### Finding the pressure that gives Zr3Hf2Ti3Si8 (Pmm2) a target volume per atom

This workflow looks for the pressure that brings the volume per atom of Zr3Hf2Ti3Si8 (Pmm2) to 16.020 Å³, with a tolerance of 0.080 Å³. The calculations use r2SCAN in VASP. Only the settings 0, 3, 6 and 12 GPa can be computed.

A first run is made at 12 GPa. It gives 15.195 Å³.

The current result is too low. Since pressure lowers the volume per atom, the next setting is chosen on the side that corrects this, which is 6 GPa. It gives 16.041 Å³.

This result is within the tolerance, so the search ends here.

If the results are interpolated, the setting for exactly 16.020 Å³ comes out at about 6.15 GPa.